Selection by volume per atom within a set of crystals of space group I-42d

The question is which of 10 crystals of space group I-42d has a volume per atom of 24.94 Å³, within 0.80 Å³. The volume per atom is calculated one candidate at a time with SCAN in VASP. For every candidate, the mean atomic mass is known in advance. It is listed below.

| candidate | mean atomic mass (u) |
|---|---|
| AlAgTe2 | 98 |
| BeSiN2 | 16 |
| ZnSnSb2 | 107 |
| ZnGeP2 | 50 |
| NaGaTe2 | 87 |
| MgSiAs2 | 51 |
| MgSiN2 | 20 |
| GaAgTe2 | 108 |
| MgHgS2 | 72 |
| MgSiP2 | 29 |

Earlier results for crystals of space group I-42d show that those with a higher mean atomic mass mostly have a larger volume per atom. This trend guides the choice of candidates.

The search begins with ZnGeP2, which gives a volume per atom of 19.86 Å³.

Too low, so we move to a higher mean atomic mass. The candidate is MgHgS2, at 72 u. The calculation yields 23.94 Å³.

The target is estimated at a mean atomic mass of about 77 u by a straight line through the last two points, and NaGaTe2, with 87 u, is the closest remaining choice. It gives 33.56 Å³.

The search does not find the wanted crystal. Its mean atomic mass is expected between 72 u and 87 u, according to the results and the guiding rule. No untried candidate has a mean atomic mass in that interval. The best result so far belongs to MgHgS2, with 23.94 Å³. This conclusion rests on three runs in total.